The question here is at which biaxial strain in its plane the minimum direct gap of Sn2TeSe (single layer) reaches 0.99 eV, within 0.01 eV. We answer it with LDA calculations in GPAW. All geometries were relaxed with HSE06 beforehand. Runs can only be done at the following settings: -1, 0, +1 and +2 %.

Our first run is at 0 %, with a result of 0.85 eV. That is too low, and from one run we cannot tell which way to go, so the second run is at +2 %. It gives 0.99 eV. With that, the result is inside the tolerance and no further runs are needed.